**Finding the biaxial strain in the (001) plane at which Ag3Pt (Cu3Au type) reaches a given Fermi velocity**

We want to find the biaxial strain in the (001) plane that brings the Fermi velocity of Ag3Pt (Cu3Au type) to 8.94 ×10⁵ m/s, with a tolerance of 0.01 ×10⁵ m/s, using PBE calculations in GPAW. We start from structures that had already been relaxed with PBEsol. Runs are available only at 0, +0.75, +1.5 and +2.25 %, and no intermediate settings may be used.

A first calculation at 0 % yields 8.66 ×10⁵ m/s.

The first run sat at the very edge of the available settings, and its value came out too low. That leaves only one direction in which to move, so the next run uses +0.75 %. The result is 8.70 ×10⁵ m/s.

The last step went the right way but not far enough, so we continue further to +2.25 %. This gives 8.94 ×10⁵ m/s.

The result lies within the tolerance, and the search for 8.94 ×10⁵ m/s is complete after three runs.